The goal is a density of 4.23 g/cm³, with a tolerance of 0.30 g/cm³. We go through 14 crystals that contain lithium one at a time and calculate the density with PBE in the unnamed plane-wave code.

For all candidates, the mean atomic mass is available beforehand, as listed below.

```
candidate,structure,mean atomic mass (u)
Li2Mo3Sb,P-6m2,70.58
Li4Cl,P-62m,12.64
LiOs2,P6/mmm,129.13
LiBi3,P4/mmm,158.47
LiH3,P6_3/mmc,2.49
Li3TlF2,R-3m,43.87
Li2Hg,P-6m2,71.49
Li2BeS3,P-3m1,19.85
LiSnH3,P6_3/mmc,25.73
Li2W,P-6m2,65.91
LiBe4,R-3m,8.60
Li3Ta2O,R-3m,66.45
LiCl,P6_3mc,21.20
Li2ZrP2,I4/mmm,33.41
```

Earlier results for crystals that contain lithium show that those with a higher mean atomic mass mostly have a higher density. This guides the choice of the next candidate.

For the first candidate, LiBe4, the calculation yields a density of 1.65 g/cm³. The result lies below the target. We move to a higher mean atomic mass and take Li3TlF2 (43.87 u), which yields 4.04 g/cm³. This crystal is the one the search looks for, so the search ends here.